# Choosing the share of Ta replaced by Zr that gives TaC (rock salt) its target volume per atom

Task: determine the share of Ta replaced by Zr for which the volume per atom of TaC (rock salt) equals 11.457 Å³ to within 0.090 Å³, using PBEsol calculations in VASP. Restrict the search to 0, 33.3, 66.7 and 100 %, since these are the only settings at which runs can be carried out.

Run 1 at 0 %: 10.967 Å³. Since the first run was already at an end of the range and came out too low, all remaining settings lie on one side. 66.7 % is next and gives 12.063 Å³. Linearly, the target would lie at about 30 %. The closest setting available is 33.3 %. It gives 11.473 Å³. That is close enough to the target, so we stop here.